Search over share of N replaced by C for a target density of ZrN (rock salt)

Runs with PW91 in Quantum ESPRESSO 7.5 were carried out on ZrN (rock salt) to find the share of N replaced by C that gives a density of 7.216 g/cm³, within 0.030 g/cm³. For this question, results can be obtained at 0, 25, 50, 75 and 100 % only.

A first run was made at 25 %, giving 7.039 g/cm³. As the value is too low and the direction could not yet be judged, a second run was carried out at 75 %. A value of 6.721 g/cm³ was obtained. Since the last step moved away from the target, a run on the other side, at 0 %, was made and gave 7.205 g/cm³. The value is accepted, since it falls within the tolerance of the target. The search ends after three runs.